Here's a search for the shear strain between [11-20] and [0001] at which Sb2Te2Se (R-3m) has a mean nearest-neighbour distance of 2.977 Å (tolerance 0.001 Å). All runs are SevenNet-l3i5+D3(BJ), done in SevenNet. Runs are limited to 0, +0.75, +1.5 and +2.25 %, and no other settings are available.

At 0 %, the first calculation comes out at 2.982 Å.

That first value was too high, and because it came from the setting at the edge of the range, there's just one direction left to try. +0.75 % came next and gave 2.977 Å.

This one is inside the tolerance, which ends the search.